**Screening crystals of space group P-4m2 for a target minimum direct gap**

Goal: a minimum direct gap of 0.90 eV, within 0.09 eV, among 13 crystals of space group P-4m2. Candidates are run singly with PBE0 in PySCF 2.15.1. All structures had been relaxed with PBE before these calculations. Known mean atomic mass for all candidates is listed below.

```
candidate  mean atomic mass (u)
AlInP2                       51
Al4BiSb3                     85
GaAlN2                       31
GaAlP2                       40
Al2SbP                       52
Ga2SbP                       73
InBN2                        38
AlInAs2                      73
ScInN2                       47
GaAlAs2                      62
HgCdSe2                     118
SiSnC2                       43
InAlN2                       42
```

Among crystals of space group P-4m2, a higher mean atomic mass has mostly gone with a smaller minimum direct gap in earlier results. The search uses this to choose candidates. Starting with InAlN2, the calculated minimum direct gap is 2.81 eV. The result is above target. Next is Al4BiSb3, with a higher mean atomic mass of 85 u, giving 2.17 eV. The value is too high. HgCdSe2, whose mean atomic mass is higher at 118 u, gives 0.92 eV. With this result inside the tolerance, this crystal is the answer. The search ends.